We look for the share of Re replaced by W at which ReO3 (ReO3 type) has a lattice parameter a of 5.36 Å (to within 0.01 Å), using PBEsol in CP2K. Runs can be performed at 0, 33.3, 66.7 and 100 %, but not at any intermediate setting.

A first run at 33.3 % gives 5.31 Å. That is below the target. A second run, at 66.7 %, gives 5.33 Å and shows the direction.

The last step went the right way but not far enough, so we go on to 100 %, which gives 5.36 Å. This lies within the tolerance, which completes the search.

The table below lists all runs described above, in the order in which they were made.

```
share replaced (%)  a (Å)
33.3                 5.31
66.7                 5.33
100                  5.36
```